Calculations with LDA in VASP 6.6.1 were used to find at which strain along [0001] under uniaxial stress the density of Zn2GeSnO6 (R3) came to 6.63 g/cm³, within 0.01 g/cm³. At no setting other than -1, 0, +1 and +2 % was a run possible.

The run at 0 % came first and gave 6.71 g/cm³. It was known that stretching a crystal usually lowers its density. As the value was too high, +2 % was chosen next, and it gave 6.63 g/cm³. This was within the tolerance, and the search ended.